**Screening films that contain silicon for a chosen ionisation energy**

This search covers 10 films that contain silicon. The target is an ionisation energy of 4.9 eV, within 0.2 eV, and each candidate gets its own rSCAN run in VASP. Geometries were taken from an earlier relaxation with PBE.

Here is the band gap of each candidate, taken from earlier calculations.

```json
[
  {"candidate": "TiSiO4(010)", "crystal structure": "Cmmm", "film": "12.7 Å", "band gap (eV)": 1.42},
  {"candidate": "SiPbC2(11-20)", "crystal structure": "P3m1", "film": "5.1 Å", "band gap (eV)": 0.42},
  {"candidate": "SiGeO4(100)", "crystal structure": "Cmmm", "film": "6.1 Å", "band gap (eV)": 3.70},
  {"candidate": "In2Si2O7(110)", "crystal structure": "C2/m", "film": "15.7 Å", "band gap (eV)": 2.74},
  {"candidate": "BeSiN2(110)", "crystal structure": "I-42d", "film": "8.6 Å", "band gap (eV)": 3.15},
  {"candidate": "SnSiO4(100)", "crystal structure": "P2_1", "film": "9.3 Å", "band gap (eV)": 2.98},
  {"candidate": "Si2GeN4(010)", "crystal structure": "P2_1/m", "film": "7.5 Å", "band gap (eV)": 1.20},
  {"candidate": "Si2SnC3(100)", "crystal structure": "Imm2", "film": "9.7 Å", "band gap (eV)": 0.50},
  {"candidate": "SiGe(110)", "crystal structure": "zinc blende", "film": "21.8 Å, H-capped", "band gap (eV)": 1.01},
  {"candidate": "Si3Ge(010)", "crystal structure": "Imm2", "film": "19.3 Å, H-capped", "band gap (eV)": 0.65}
]
```

For films that contain silicon, those with a larger band gap mostly have a higher ionisation energy. We use this to choose the next candidate.

For Si2GeN4(010), the first candidate, the ionisation energy is 6.1 eV. Above target. SiPbC2(11-20) has a smaller band gap, 0.42 eV, and gives 4.8 eV. This crystal is the one we were looking for.